**The biaxial strain in the (001) plane at which SrSe (rock salt) reaches a target volume per atom**

To find where the volume per atom of SrSe (rock salt) equals 30.1 Å³ within 0.2 Å³, we vary the biaxial strain in the (001) plane and calculate each setting with optB88-vdW in CP2K 2026.2. We compute this quantity only at -3, -1.5, 0, +1.5 and +3 %.

We start at +3 % and obtain 32.5 Å³. With the current value too high, we turn to +1.5 %, because stretching a crystal usually gives it more volume. This run yields 31.7 Å³. Drawing a straight line through the two latest results places the target at about -1.5 %. At the nearest setting, -1.5 %, we find 30.1 Å³. This run satisfies the tolerance and completes the search.

The following table collects every run in the order we carried it out.

```
strain (%),volume per atom (Å³)
3,32.5
1.5,31.7
-1.5,30.1
```